**Crystals that contain phosphorus: a search by volume per atom**

Here we have 10 crystals that contain phosphorus, and we look for one with a volume per atom of 17.43 Å³, within 0.70 Å³. The volume per atom is calculated for one candidate at a time with PBEsol in VASP.

The table below lists the mean atomic mass of each candidate, which we already know.

| candidate | structure | mean atomic mass (u) |
|---|---|---|
| RbBa2PCl2 | P-6m2 | 77.0 |
| WPO4 | I4_1/a | 46.5 |
| GaIn4As2P3 | R3m | 77.2 |
| La2AsP | P4/mmm | 95.9 |
| YMg2PO2 | I4/mmm | 33.4 |
| Ni2PBr | P3m1 | 57.1 |
| InSb2P3 | P-6m2 | 75.2 |
| ZrCuSiP | P4/nmm | 53.5 |
| Mg2PN3 | Cmc2_1 | 20.3 |
| Al5As4P | Imm2 | 46.6 |

Here is a helpful pattern from earlier results: among crystals that contain phosphorus, the mean atomic mass and the volume per atom mostly rise together. So we let the mean atomic mass guide our choice.

We start with InSb2P3. Its volume per atom comes out as 25.93 Å³.

That is too high, so next we try a crystal with a lower mean atomic mass: ZrCuSiP, whose mean atomic mass is 53.5 u. It gives 14.83 Å³.

A linear estimate based on the last two results points to a mean atomic mass of about 58.6 u. We pick Ni2PBr, whose mean atomic mass of 57.1 u is nearest among the remaining crystals, and get 17.11 Å³.

So this is the crystal we were looking for, and the search stops here after three runs.